## Finding a crystal with a given volume per atom among crystals that contain copper

Our task is to find, among 13 crystals that contain copper, a crystal with a volume per atom of 29.3 Å³, within 0.5 Å³. Each candidate is calculated in turn with PBE+D3(BJ), using GPAW 26.7.0.

For each candidate the mean atomic mass is already known, as the following table shows.

| candidate | mean atomic mass (u) |
|---|---|
| In4Cu3Sn (P4mm) | 96 |
| InCuSn (I4mm) | 99 |
| CuSe (NiAs type) | 71 |
| CuSbS2 (Pnma) | 62 |
| CuCl2 (fluorite) | 45 |
| InCuSe2 (P-4m2) | 84 |
| GaCuF4 (Cmmm) | 35 |
| CuBiO2 (P4mm) | 76 |
| CuCl2 (C2/m) | 45 |
| CuHgCl4 (P-4m2) | 68 |
| CuS2 (Pa-3) | 43 |
| AlCuCl2F2 (P4mm) | 33 |
| CuBiSbCl (P3m1) | 107 |

For crystals that contain copper, earlier results suggest that the mean atomic mass and the volume per atom tend to rise together: a higher mean atomic mass mostly comes with a larger volume per atom. This helps us choose among the candidates.

Our first choice is CuS2, for which we obtain 15.8 Å³. To raise the result, a candidate with a higher mean atomic mass is selected: CuBiSbCl (107 u), giving 29.4 Å³. With this result inside the tolerance, we have found the crystal we were looking for.